Tuning the density of MnAlNi (P6_3/mmc) by strain along [1-100] under uniaxial stress

Using UPET 0.3.1 with PET-OMat-S, we search for the strain along [1-100] under uniaxial stress giving MnAlNi (P6_3/mmc) a density of 6.25 g/cm³, within 0.01 g/cm³. The available settings are -1, 0, +1 and +2 %, and runs are limited to these.

The first run, at 0 %, gives 6.22 g/cm³. It is known that stretching a crystal usually lowers its density. As the current value is too low, the search moves to -1 % and obtains 6.25 g/cm³. Since this falls within the tolerance, no further run is needed.